# ZnCd2S3 (I-4m2): density controlled by biaxial strain in the (001) plane

Target: a density of 4.44 g/cm³ ± 0.01 g/cm³ for ZnCd2S3 (I-4m2). Setting varied: biaxial strain in the (001) plane. Method: PBE, run in GPAW 26.7.0. Runs are possible only at the following settings: -3, -1.5, 0, +1.5 and +3 %.

The search starts at 0 %, which gives 4.48 g/cm³. So far the value is too high, and stretching a crystal usually lowers its density. Hence the next run uses +1.5 %. Result: 4.44 g/cm³. This lies within the tolerance of the target, so no further run is needed. Total: two runs.